## Target band gap of Mg2ZnCdSeS3 (Cm) and the corresponding biaxial strain in the (001) plane

For Mg2ZnCdSeS3 (Cm), the biaxial strain in the (001) plane that brings the band gap to 2.46 eV within 0.01 eV was sought through calculations with r2SCAN in VASP 6.6.1. Calculations can be performed only at the following settings: -2.4, -1.2, 0, +1.2 and +2.4 %.

The calculation at 0 %, the first of the series, gave 2.61 eV. The result exceeds the target. Since one run cannot indicate the direction, a further run was made at -1.2 %, which yielded 2.63 eV. As the value moved away from the target, the next run was placed at +1.2 %, on the other side. It gave 2.54 eV. A straight line through the last two runs reaches the target at about +3.3 %. The nearest available setting, +2.4 %, gave 2.46 eV. The value agrees with the target of 2.46 eV within the tolerance, and the search was therefore stopped after four runs.